# Finding the strain along [001] under uniaxial stress that gives NaCl (rock salt) a chosen band gap

My aim was to find the strain along [001] under uniaxial stress for which the band gap of NaCl (rock salt) comes to 7.931 eV with an accuracy of 0.004 eV. I did this with G0W0@PBEsol in VASP. The atomic positions and cell shapes come from a relaxation that I had done before with PBEsol. The settings available to me were -1, 0, +1 and +2 %, and no others.

I started at 0 % and got 7.998 eV. The first result was too high. To see which direction would bring it down, I also calculated at -1 % and got 8.018 eV. The last step went the wrong way, so I went to +1 % on the other side. This gave 7.964 eV. The straight line through the two most recent points meets the target at about +2.2 %, so I chose +2 % as the nearest possible setting. This gave 7.930 eV. The result is within the tolerance, which ended the search after four runs.